The question is which pressure gives AuPdSn8 (C222) a mean nearest-neighbour distance of 2.819 Å, to within 0.004 Å, and it is answered by PBE calculations in VASP. Here the available settings are 0, 2, 4 and 8 GPa, and results exist for no others.

At 0 GPa, the first run gives a value of 2.843 Å. The result up to now is too high. It is known that pressure usually brings the atoms closer together, so the setting should be changed in that sense, and we therefore try 2 GPa, obtaining 2.820 Å. The result agrees with 2.819 Å to within the tolerance, and no further runs are needed.